The volume per atom of La2Al2GaAs (Imm2) depends on the biaxial strain in the (001) plane, and PBE runs in CP2K are used to find where it reaches 24.910 Å³, within 0.040 Å³. The set of permitted settings is limited to 0, +0.8, +1.6 and +2.4 %.

Starting at +1.6 %, the run returns 24.608 Å³. The current value is too low. Since stretching a crystal usually gives it more volume, the next run uses +2.4 %, which gives 24.882 Å³. With this result inside the tolerance, the workflow finishes after two runs.